## How to find the biaxial strain in the (0001) plane that gives SnS2 (CdI2 type) a wanted effective hole mass

Our question is simple to state: what biaxial strain in the (0001) plane brings the effective hole mass of SnS2 (CdI2 type) to 0.397 mₑ, to within 0.010 mₑ? Calculations with PBEsol+D3(BJ) in PySCF will tell us. The geometry of each crystal comes from an earlier relaxation with PBE+D3(BJ), a separate method. Runs are available at -1, -0.5, 0, +0.5 and +1 % and at no other settings.

Starting at −0.5 %, the calculation returns 0.471 mₑ. We are above the target, so we need a second point to see the trend. At −1 % we get 0.796 mₑ. Wrong way. The next run goes to the other side, at +0.5 %, and yields 0.417 mₑ. That was a step the right way but too small. Going on to +1 % gives 0.391 mₑ. We are now close enough to the target of 0.397 mₑ, and the search is complete after four runs. Interpolated between the runs, the setting for exactly 0.397 mₑ is about +0.885 %.